## Adjusting the biaxial strain in the (100) plane to set the band gap of FeSe2 (Pnnm)

For FeSe2 (Pnnm), the question is which biaxial strain in the (100) plane brings the band gap to 0.766 eV, within 0.010 eV. Runs with G0W0@PBE in VASP 6.6.1 settle it. The geometry of each crystal comes from an earlier relaxation with PBEsol, which is a different method from the one used here. Calculations are available only at the following settings: -1.2, 0, +1.2 and +2.4 %.

The first run, at 0 %, gives 0.688 eV. This is too low, and a single run does not tell us in which direction to move, so a second run is made at +2.4 %. It gives 0.546 eV. A linear estimate from the last two runs places the target near −1.3 %. We take the nearest available setting, −1.2 %, and obtain 0.770 eV. That is within the tolerance, and the search stops here.